The question is which of 11 films that contain tellurium reaches a minimum direct gap of 0.5 eV, within 0.1 eV. I compute the candidates one by one with LDA in CP2K.

For each candidate, the mean nearest-neighbour distance is available from earlier calculations:

```
candidate          crystal structure                     film  mean nearest-neighbour distance (Å)
ZnTe(110)                zinc blende                    4.3 Å                               2.5393
Sc2GeTe2Se2(100)                Imm2                    8.3 Å                               2.6317
GeSnTe2(11-20)                     –   8 Å, Sn at the surface                               2.8554
Cd3TeSe2(10-10)                    –  11 Å, Te at the surface                               2.6263
Ge3TeSeS(010)                     Cm                    4.0 Å                               2.5094
HgZnTe2(11-20)                   R3m                    8.9 Å                               2.6286
GeSnTeS(11-20)                   R3m                    4.2 Å                               2.5465
Ge2SnTe2Se(11-20)               P3m1                    8.4 Å                               2.6989
SnPbTeSe(11-20)                  R3m                    6.6 Å                               2.7555
ZnCdTe2(11-20)                  P3m1                    4.4 Å                               2.5914
Ge3Pb2Te5(11-20)                   –  10 Å, Pb at the surface                               2.8134
```

Among films that contain tellurium, those with a larger mean nearest-neighbour distance have mostly shown a smaller minimum direct gap in earlier results. I relied on this when selecting candidates.

Starting with ZnTe(110), I obtain a minimum direct gap of 2.4 eV. The result is too high. I move to a larger mean nearest-neighbour distance and try Ge3Pb2Te5(11-20) (2.8134 Å), which gives 0.3 eV. A linear estimate gives a mean nearest-neighbour distance of about 2.7873 Å. The nearest remaining candidate is SnPbTeSe(11-20) with 2.7555 Å, and its result is 0.5 eV. SnPbTeSe(11-20) gives 0.5 eV and so meets the target of 0.5 eV, after three runs in all.